Question: which of 14 crystals of space group P3m1 has a mean nearest-neighbour distance of 2.19 Å, within 0.03 Å? Method: LDA in VASP, one candidate per run. For all candidates, the mean atomic mass is known in advance. It is listed here.

| candidate | mean atomic mass (u) |
|---|---|
| YInN2 | 57.94 |
| Ga4Se3S | 68.48 |
| LuYO3 | 62.37 |
| HfTaCN | 96.36 |
| Co5NiPd2 | 70.77 |
| SrGaSiH | 46.61 |
| Mg2AsI | 62.61 |
| CdHgTeS | 118.16 |
| InAlN2 | 42.45 |
| AlBP2 | 24.93 |
| HgPbSe2 | 141.43 |
| LaMn2BiSb | 115.91 |
| CdHgTeSe | 129.89 |
| GaGe2SbTe5 | 108.30 |

Earlier data on crystals of space group P3m1 link the mean atomic mass to the mean nearest-neighbour distance. A higher mean atomic mass there mostly means a larger mean nearest-neighbour distance. This directs the search.

Starting with CdHgTeSe gives 2.66 Å.

Above the target. The search turns to Co5NiPd2, whose mean atomic mass is 70.77 u, a lower value. Its result is 2.43 Å.

This is too high. A crystal with a lower mean atomic mass is next: InAlN2, with 42.45 u. It gives 1.94 Å.

A linear estimate from the last two results gives a mean atomic mass of about 56.90 u. The closest remaining candidate is YInN2, at 57.94 u. The result is 2.17 Å.

YInN2 gives 2.17 Å, which matches 2.19 Å within the tolerance. The search used four runs.